At what thickness of a film with (110) faces does BeSnAs2 (I-42d) reach a mean nearest-neighbour distance of 2.329 Å, within 0.003 Å? To find out, I run calculations with PET-MAD-S 1.6 in UPET 0.3.1. Runs are possible only at the following settings: 4, 7.9, 11.9 and 15.8 Å.

The run at 15.8 Å comes out at 2.345 Å.

The starting point was the extreme setting, and the value it produced was too high. Because no setting lies further out, the remaining candidates are all on one side. Running 11.9 Å gives 2.339 Å.

The value changed the right way but not enough, so I go on to 7.9 Å, which gives 2.331 Å.

With this result inside the tolerance, the search is complete after three runs.